Search among crystals of space group Imm2 for a set Debye temperature

The search covers 11 crystals of space group Imm2, and ends when a candidate with a Debye temperature of 262.37 K, within 20.00 K, is found. Each PBEsol calculation is done in VASP 6.6.1.

For reference, the table below lists the volume per atom of every candidate from previous calculations.

```
candidate     volume per atom (Å³)
MgZnAl2Ga2O8                  10.0
AgSi2P3                       19.1
ZnCd4Se2S3                    24.8
AlGa2SbAs2                    24.7
AuSi2P3                       18.9
Al3Sb2As                      27.1
BeCd2SeS2                     21.7
NbMoN2                        10.3
AlGa2As2P                     21.9
Mg4H3F5                       10.7
CuSi2P3                       17.7
```

For crystals of space group Imm2, previous results suggest that the Debye temperature is mostly lower when the volume per atom is larger, and the candidates are chosen with this in mind.

The search starts with Mg4H3F5, which gives 617.54 K. As the result is too high, the search moves to a larger volume per atom, choosing BeCd2SeS2 (21.7 Å³). This gives 272.51 K. With this result the crystal sought has been found, and the search ends.